## Finding the strain along [001] under uniaxial stress at which LaBO3 (P2_1/m) reaches a given band gap

For LaBO3 (P2_1/m), the band gap depends on the strain along [001] under uniaxial stress. Using PBE in VASP, we search for the strain along [001] under uniaxial stress that gives 4.068 eV, within 0.005 eV. Consider only -2, -1, 0, +1 and +2 %, since runs at any other setting are not possible here.

At -2 %, the calculation yields 4.141 eV. The first value is too high, and it was obtained at an end of the range. Only one direction is left. Setting -1 % gives 4.118 eV. A linear estimate based on the last two runs gives about +1.2 %. At +1 %, the nearest available setting, the result is 4.071 eV. The result is within the tolerance of the target value, so no further run is needed. The search took three runs.